# HfTi3O8 (C2/m): setting the transverse strain by strain along [010] under uniaxial stress

Goal: find the strain along [010] under uniaxial stress at which HfTi3O8 (C2/m) has a transverse strain of 1.0 % within 0.1 %, using PBEsol calculations in VASP. Runs are possible only at -3, -1.5, +1.5 and +3 %.

At +1.5 %, the first run gives -0.5 %.
It is known that a crystal that is stretched in one direction usually shrinks across it. With the current value too low, that points to -1.5 %, and the run there gives 0.5 %.
Following a straight line through the last two runs leads to about -3.0 %. At -3 %, nearest to that, the result is 1.0 %.
The target of 1.0 % is met within the tolerance, and the search is complete after three runs.